The task was to find, among 16 crystals that contain titanium, one whose formation energy was -2.46 eV/atom within 0.10 eV/atom. Candidates were calculated one at a time with r2SCAN in the unnamed code.

Each candidate's mean nearest-neighbour distance, taken from earlier calculations, is given in the table.

| candidate | structure | mean nearest-neighbour distance (Å) |
|---|---|---|
| Ti2Sn3O10 | Cmmm | 1.99 |
| TiCu2HgTe4 | I-42m | 2.62 |
| ZrTi7N4 | Amm2 | 2.07 |
| ZrTiGe | P-62m | 2.70 |
| Ti2RuMo | P4/mmm | 2.68 |
| HfTiTa2Nb2C6 | P3m1 | 2.23 |
| LiTi2BiO6 | P4/mmm | 2.07 |
| Ti2Al5W | P4/mmm | 2.75 |
| MgTi6AlC2 | P4/mmm | 2.27 |
| Ti2SiGeO8 | C2 | 1.70 |
| TiPdSi2 | Pmc2_1 | 2.45 |
| ZrTi3N4 | Cmmm | 2.14 |
| Ti4Pd3PtGe4 | P-43m | 2.56 |
| CaTiO3 | R3c | 1.97 |
| Ti6AlNi | Pm-3 | 2.51 |
| Zr2HfTiSe8 | P-4m2 | 2.64 |

For crystals that contain titanium, a larger mean nearest-neighbour distance had mostly come with a higher formation energy in earlier results, so the search followed that trend. For the first candidate, CaTiO3, the formation energy came out as -3.44 eV/atom. This was too low, so the next candidate had a larger mean nearest-neighbour distance: HfTiTa2Nb2C6, at 2.23 Å. It gave -0.87 eV/atom. To bring the value down, we picked Ti2Sn3O10, with a smaller mean nearest-neighbour distance of 1.99 Å, and obtained -2.43 eV/atom. This crystal was the one sought, which ended the search.